We want to find the biaxial strain in the (0001) plane at which the density of ZnS (wurtzite) comes to 4.12 g/cm³, to within 0.01 g/cm³, using Stillinger-Weber calculations in LAMMPS 22 Jul 2025. The available settings are -0.8, 0, +0.8 and +1.6 %, and any answer must come from this list.

The first run, at 0 %, gives 4.10 g/cm³. Our current value was too low. Physics helps here: stretching a crystal usually lowers its density. That fixes the side of the next setting, −0.8 %, and the run there gave 4.12 g/cm³. This result is inside the tolerance, so the search is complete.